We look for the strain along [0001] under uniaxial stress at which the minimum direct gap of ZnS (wurtzite) reaches 1.99 eV, within 0.01 eV, and answer this with PBEsol calculations in GPAW. At present the workflow accepts just the settings 0, +0.8, +1.6 and +2.4 %.

The first result is 2.10 eV, at +0.8 %.

Since the value is too high and one point gives no direction, we make a second run at +1.6 %. It yields 2.05 eV.

By a linear estimate, the target lies at about +2.56 %. The run at +2.4 %, the nearest available setting, gives 1.99 eV.

This lies within the tolerance, and the search closes after three runs.

The table below lists all runs described above, in the order in which we made them.

| strain (%) | minimum direct gap (eV) |
|---|---|
| 0.8 | 2.10 |
| 1.6 | 2.05 |
| 2.4 | 1.99 |